The aim of this experiment is to find the pressure at which ZrHf (WC type) has a lattice parameter a of 3.141 Å, with a tolerance of 0.003 Å. The runs use PBEsol in Quantum ESPRESSO. Within this protocol, a run can be made at each of 0, 1.5, 3, 4.5 and 6 GPa, and at no setting outside this list.

The first run, at 0 GPa, gives 3.171 Å. Because pressure usually shortens the lattice parameters, a result that is too high tells us which side to search next. The protocol takes 3 GPa and obtains 3.140 Å.

That is within the tolerance, and no further run is needed. Interpolation between the calculated points suggests that 3.141 Å is met exactly at about 2.90 GPa.